### Progress report: pressure and the lattice parameter b of TaNbO4 (Cmmm)

This part concerns TaNbO4 (Cmmm). Using PBE calculations in VASP 6.6.1, I search for the pressure at which its lattice parameter b is 7.05 Å, give or take 0.01 Å. I can only run calculations at the following settings: 0, 3, 6 and 9 GPa.

I started at 0 GPa, which gives 7.07 Å. The value so far was too high. Since pressure usually shortens the lattice parameters, I moved to 3 GPa, on the side this points to, and obtained 7.05 Å. With that, the target of 7.05 Å is met within the tolerance, after two runs in total.